The aim is a density of 4.73 g/cm³ for Cu2ZnSnS4 (I-4), within 0.01 g/cm³. The biaxial strain in the (001) plane required is searched for with PBEsol in GPAW 26.7.0. Calculations are available for -2.4, -1.6, -0.8 and 0 % only.

The search is started at -2.4 %, which gives 4.76 g/cm³. It is known that stretching a crystal usually lowers its density. As the current value is too high, -0.8 % is run next and gives 4.71 g/cm³. A linear estimate from the last two runs places the target at about -1.44 %, so the nearest available setting, -1.6 %, is used. It gives 4.73 g/cm³. This result lies within the tolerance, so no further runs are made.